Calculations with HSE06 in the unnamed code were used to establish the biaxial strain in the (010) plane at which BaCaPb4 (Pnma) attained a density of 8.04 g/cm³, with a tolerance of 0.02 g/cm³. The grid of settings comprised 0, +1.5, +3 and +4.5 % only.

A first calculation was made at +3 % and gave 7.89 g/cm³.

The result was too low. It is known that stretching a crystal usually lowers its density. The search therefore moved to 0 %, and this run gave 8.19 g/cm³.

From the last two points, a linear estimate put the target at roughly +1.5 %. The closest setting, +1.5 %, was used next and gave 8.04 g/cm³.

This agreed with the target of 8.04 g/cm³ within the tolerance, and no more runs were needed after three runs.